Among 11 crystals that contain lithium, one with a band gap of 1.74 eV ± 0.20 eV is sought. Each candidate is calculated in turn, using PBE in FLEUR. Before these calculations, all structures had been relaxed with PBEsol.

The mean atomic mass of each candidate is already known:

```
candidate   structure  mean atomic mass (u)
LiAuRh2Pb8       P422                   172
Li8GeO6           R-3                    15
Na2Li2TeO         R3m                    34
NaLi3H4         Pm-3m                     6
Li2VSbO6          R-3                    28
LiBO2           I-42d                    12
Li2AgSb         F-43m                    61
LiInTe2          R-3m                    94
LiCuIBr          P3m1                    69
Li2SnO2         P-3m1                    33
LiAg2Sb       Heusler                    86
```

Among crystals that contain lithium, a higher mean atomic mass mostly goes with a smaller band gap, according to earlier results. The search uses this.

Starting with NaLi3H4, the calculation gives 3.47 eV.

Too high. Next is Na2Li2TeO, with the higher mean atomic mass of 34 u, giving 1.01 eV.

Linear estimate: target at mean atomic mass ≈ 26 u. The closest remaining candidate, Li2VSbO6 at 28 u, gives 1.73 eV.

This meets the target. Result: Li2VSbO6, 1.73 eV, after three runs.